Using PBE in VASP 6.6.1, we look for the strain along [110] under uniaxial stress at which ZnFe5O8 (F-43m) has a uniaxial stress of -1.72 GPa, give or take 0.40 GPa. The settings we can compute are limited to -2.4, -1.2, +1.2 and +2.4 %.

Our first run is at -2.4 % and gives -3.97 GPa. The value so far is too low. Since more stretching needs more tensile stress, the next setting to try is +1.2 %, which gave 1.92 GPa.

A linear estimate based on the last two runs gives about -1.0 %. The closest available choice is -1.2 %, which yields -1.97 GPa. With that, the result is within the tolerance and the search is done.

For reference, here are all the runs described above, in the order we made them.

| strain (%) | uniaxial stress (GPa) |
|---|---|
| -2.4 | -3.97 |
| 1.2 | 1.92 |
| -1.2 | -1.97 |